A crystal with a chosen maximum zone-centre phonon frequency without LO shift from among crystals of space group Cmcm

This section follows a search among 11 crystals of space group Cmcm for a maximum zone-centre phonon frequency without LO shift of 532.1 cm⁻¹, within 10.0 cm⁻¹, in which the candidates are calculated one at a time with r2SCAN in the unnamed code. The mean nearest-neighbour distance of each candidate is already known from earlier calculations and is listed in the following table.

\begin{tabular}{lr}
\hline
candidate & mean nearest-neighbour distance (Å) \\
\hline
ThNaCuS3 & 2.51 \\
Si & 2.34 \\
Au2PbP2 & 2.40 \\
Au2GeP2 & 2.32 \\
InCl & 2.82 \\
ZrGa2 & 2.74 \\
ThKCuS3 & 2.57 \\
BaSe3 & 2.60 \\
MoB & 2.08 \\
CaSi & 2.76 \\
ThRbCuS3 & 2.59 \\
\hline
\end{tabular}

Earlier results for crystals of space group Cmcm show that those with a larger mean nearest-neighbour distance mostly have a lower maximum zone-centre phonon frequency without LO shift. This guides the choice among the candidates.

The search starts with Au2GeP2, and the result is 563.8 cm⁻¹.

As the last result is too high, we move to Si, whose mean nearest-neighbour distance is larger at 2.34 Å, and obtain 535.5 cm⁻¹.

That agrees with 532.1 cm⁻¹ within the tolerance, so this crystal is the one we were looking for.